## A search among crystals that contain oxygen for a prescribed bulk modulus

Which of 13 crystals that contain oxygen has a bulk modulus of 221.66 GPa, within 9.00 GPa? The candidates are calculated one by one with LDA in CP2K. For each candidate, the formation energy has been obtained in earlier calculations. These values are as follows.

```
candidate         structure  formation energy (eV/atom)
Cs2CdS2O6              R-3m                     -1.7600
Ti2CO                  R-3m                     -2.0410
ScAlO3                  R3c                     -3.6287
MoGeO4                 Cmmm                     -2.0186
Ca3ZnO4               Pm-3m                     -2.7645
ZrO2               fluorite                     -3.8087
ZrGeO4                I-4m2                     -2.7434
YTiO3      cubic perovskite                     -3.3831
ZnSn3O4                Pmm2                     -1.3198
GeSnO4                 Cmmm                     -1.8832
MgZnO2                 R-3m                     -2.1959
ZnIn4CdO8             F-43m                     -1.6792
BSbO4                   I-4                     -1.7164
```

For crystals that contain oxygen, earlier results indicate that the bulk modulus is mostly lower where the formation energy is higher. The choice of the next candidate follows this.

The search begins with ZnSn3O4, which gives 36.39 GPa. Since the value is too low, a candidate with a lower formation energy follows, namely YTiO3 with -3.3831 eV/atom. The calculation gives 225.65 GPa. This identifies the crystal sought, after two runs.